### Control of the share of Sb replaced by As to set the formation energy of GaIn4Sb5 (Imm2)

The target is a formation energy of -0.189 eV/atom ± 0.006 eV/atom for GaIn4Sb5 (Imm2). The share of Sb replaced by As is varied and each setting is evaluated with PBEsol in GPAW. Calculations are available only at the following settings: 0, 40, 60, 80 and 100 %.

The first run, at 40 %, gives -0.128 eV/atom. Too high. To determine the trend, a second run is made at 60 %, yielding -0.155 eV/atom. A straight line through the last two runs reaches the target at about 85 %. The nearest available setting, 80 %, gives -0.188 eV/atom. With -0.188 eV/atom at 80 %, the search ends after three runs.